We screen 12 crystals that contain fluorine for an effective hole mass of 2.11 mₑ, within 0.10 mₑ, calculating one candidate after another with PBE in VASP 6.6.1. From earlier calculations, the candidates have the following band gaps.

```
candidate   structure  band gap (eV)
BaSr3Cl4F4       I4mm           5.76
Li4AuF5          R-3m           0.46
CdSnF4           R-3m           2.16
HfAlN2F         P-6m2           1.89
CsPbCl2F         Cmmm           2.42
RbK2Mn2F7      I4/mmm           1.59
Na4BrF3         Pm-3m           4.97
HfPbO2F2          R3m           3.45
RbCd2BO3F2        R32           2.20
Al4As3F3           Cm           1.90
SrCaF4           R-3m           6.75
RbTlF4         P4/mbm           2.21
```

Among crystals that contain fluorine, a larger band gap has mostly gone with a larger effective hole mass in earlier results. The search uses this as a guide.

1. First, HfAlN2F is calculated: 0.46 mₑ.
2. The result is too low. Next is Na4BrF3, whose band gap is larger (4.97 eV), giving 1.81 mₑ.
3. A linear estimate from the last two results gives a band gap of about 5.65 eV. The closest remaining candidate, BaSr3Cl4F4 at 5.76 eV, yields 2.10 mₑ.

The search ends with BaSr3Cl4F4, whose value of 2.10 mₑ meets the target, after three runs.